# Which of the crystals that contain barium has the required band gap?

Worked exercise: from a list of 12 crystals that contain barium, identify one with a band gap of 2.285 eV, give or take 0.100 eV. The calculations use mBEEF in VASP 6.6.1 and are done one by one. From earlier calculations, the volume per atom of each candidate is already known, as listed below.

```
candidate                  volume per atom (Å³)
BaTiO3 (P4mm)                            13.100
BaNa2SiSe4 (I-42m)                       28.481
Ba2MgS3 (P-3m1)                          27.456
BaTaO3 (cubic perovskite)                13.675
BaAl2SnO6 (P4/mmm)                       10.647
BaSnO3 (R-3)                             16.406
BaNa2SiTe4 (I-42m)                       35.975
BaSrPb2O6 (Imm2)                         15.542
BaTa2PbO6 (P4/mmm)                       13.475
BaSrZrPdO6 (F-43m)                       13.441
Ba2ZrPdO6 (Fm-3m)                        13.791
BaSrTa2O6 (P4/mmm)                       13.382
```

Previous results for crystals that contain barium suggest that a larger volume per atom generally accompanies a larger band gap. The choice of candidate is guided by this. The search opens with BaAl2SnO6, which gives 0.000 eV. Too low, so a larger volume per atom is wanted. We take Ba2MgS3 (27.456 Å³), which yields 2.787 eV. To bring the value down, we move to BaSnO3, whose volume per atom of 16.406 Å³ is smaller. Its result is 3.532 eV. With BaSnO3 the value has moved the wrong way, which shows that the volume per atom is not the only factor. We carry on with the search. To bring the value down, we move to BaTiO3, whose volume per atom of 13.100 Å³ is smaller. Its result is 2.304 eV. This is the crystal that meets the target of 2.285 eV, and we stop after four runs.